Searching crystals that contain tellurium for a target maximum atomic spin moment

This part records a search among 13 crystals that contain tellurium for a maximum atomic spin moment of 1.78 μB, within 0.10 μB. Each candidate was calculated on its own with PBE in VASP. Here are the candidates with their mean nearest-neighbour distance, as found in earlier calculations:

<table>
<tr><th>candidate</th><th>mean nearest-neighbour distance (Å)</th></tr>
<tr><td>MnZn5Te4Se2 (Cm)</td><td>2.56</td></tr>
<tr><td>MnPbTe2 (C2/m)</td><td>3.01</td></tr>
<tr><td>MnTe2 (Pa-3)</td><td>2.75</td></tr>
<tr><td>TbTe (rock salt)</td><td>3.14</td></tr>
<tr><td>TiCrTe2 (P-3m1)</td><td>2.81</td></tr>
<tr><td>CoCu2SnTe4 (C2)</td><td>2.59</td></tr>
<tr><td>MnZnTeSe (P3m1)</td><td>2.76</td></tr>
<tr><td>Mn2TeSe (P4/mmm)</td><td>2.79</td></tr>
<tr><td>ZnCoTe2 (P3m1)</td><td>2.58</td></tr>
<tr><td>CrGeTe2 (P-3m1)</td><td>2.90</td></tr>
<tr><td>Ga2CoTe4 (P-42m)</td><td>2.59</td></tr>
<tr><td>Fe2TeS (P-6m2)</td><td>2.43</td></tr>
<tr><td>FeAuTe2 (P-3m1)</td><td>2.71</td></tr>
</table>

For crystals that contain tellurium, the earlier data suggest a pattern: the mean nearest-neighbour distance and the maximum atomic spin moment mostly rise together. So when I needed a larger maximum atomic spin moment, I looked at candidates with a larger mean nearest-neighbour distance.

First I calculated TbTe and got 5.46 μB.

The result was above the target, so the next run was ZnCoTe2, with its smaller mean nearest-neighbour distance of 2.58 Å. It gave 1.71 μB.

Since this result is within the tolerance, I stopped here. This is the crystal the search was for.